The shear modulus of crystals that contain lead: finding a suitable crystal

The problem is to find which of 11 crystals that contain lead has a shear modulus of 14.13 GPa, within 0.90 GPa. The shear modulus is calculated with r2SCAN in GPAW, for one candidate at a time. We begin from the values of mean nearest-neighbour distance found in earlier calculations, which are given for each candidate in the table.

```
candidate                  mean nearest-neighbour distance (Å)
LiPb (P4/mmm)                                           3.0697
TlPbI3 (cubic perovskite)                               3.4002
CsPbI3 (P4/mbm)                                         3.3563
Ga2CdPbAs4 (I-42m)                                      2.5331
KPbBr3 (cubic perovskite)                               3.2024
Li2CdPb (Heusler)                                       2.9465
Li2CuPb (F-43m)                                         2.7719
Rb2PbCl6 (Fm-3m)                                        2.7775
Li2AgPb (F-43m)                                         2.8993
SrPb2 (CdI2 type)                                       3.1820
PbTe (rock salt)                                        3.2613
```

The choice is guided by a tendency seen in earlier results for crystals that contain lead: a larger mean nearest-neighbour distance mostly goes with a lower shear modulus.

Starting with Li2AgPb, we obtain 19.63 GPa.

This is too high, so a crystal with a larger mean nearest-neighbour distance is taken next: LiPb, with a mean nearest-neighbour distance of 3.0697 Å. It gives 13.70 GPa.

This meets the requirement, and the search is complete after two runs.